## Setting the mean nearest-neighbour distance of HgTe (zinc blende) by varying the share of Hg replaced by Mg

We determine the share of Hg replaced by Mg at which HgTe (zinc blende) has a mean nearest-neighbour distance of 2.7873 Å. The tolerance is 0.0010 Å. Calculations use SG4 as implemented in VASP. Calculations are available only at 0, 25, 50, 75 and 100 %.

At 100 %, the first calculation yields 2.7845 Å. A value that is too low results from the first, extreme setting. Only the settings on one side stay in play. 50 % follows and gives 2.7926 Å. We draw a straight line through the last two results. It reaches the target at about 83 %. At 75 %, the nearest option, we obtain 2.7876 Å. With this result inside the tolerance, the search stops.